## Finding the right share of Ge replaced by Si for a chosen formation energy in Ni2PdPtGe4 (Pm)

Our target is a formation energy of -0.417 eV/atom for Ni2PdPtGe4 (Pm), within 0.009 eV/atom, and the setting to vary is the share of Ge replaced by Si. Each run is a MACE-MPA-0 calculation in MACE. Any answer has to come from a short list, since runs are available at 0, 25, 50, 75 and 100 % and nowhere in between.

The opening run is made at 75 % and returns -0.519 eV/atom.

That is too low, and a single run does not show which way to go, so a second is made at 25 %. It gives -0.419 eV/atom. This falls within the tolerance of the target, and the search ends after two runs.